This section looks among 10 crystals of space group Cm for one whose effective electron mass lies within 0.030 mₑ of 0.235 mₑ. Each candidate was calculated in turn with PBE+D4 in VASP 6.6.1. The crystal structures were relaxed beforehand with a different method, PBE. Earlier calculations give the band gap for every candidate, as shown below.

```json
[
  {"candidate": "Mg4CdO5", "band gap (eV)": 1.87},
  {"candidate": "Hg4B3SbO10", "band gap (eV)": 1.44},
  {"candidate": "Mg2Zn2CdO5", "band gap (eV)": 1.13},
  {"candidate": "Ca4B3SbO10", "band gap (eV)": 2.90},
  {"candidate": "Zn6Al3GaO12", "band gap (eV)": 1.46},
  {"candidate": "Zn4CdO5", "band gap (eV)": 0.32},
  {"candidate": "Mg3ZnCdO5", "band gap (eV)": 1.56},
  {"candidate": "Zn4B3SbO10", "band gap (eV)": 2.32},
  {"candidate": "Cd4B3SbO10", "band gap (eV)": 1.75},
  {"candidate": "MgZn3CdO5", "band gap (eV)": 0.75}
]
```

Earlier results show a tendency among crystals of space group Cm: a larger band gap mostly goes with a larger effective electron mass. This served as a guide for the choice.

A first calculation for Mg3ZnCdO5 gave 0.274 mₑ. The value was too high. Zn6Al3GaO12 has a smaller band gap (1.46 eV) and gave 0.245 mₑ. The calculation for Zn6Al3GaO12 gave 0.245 mₑ, which meets the target of 0.235 mₑ.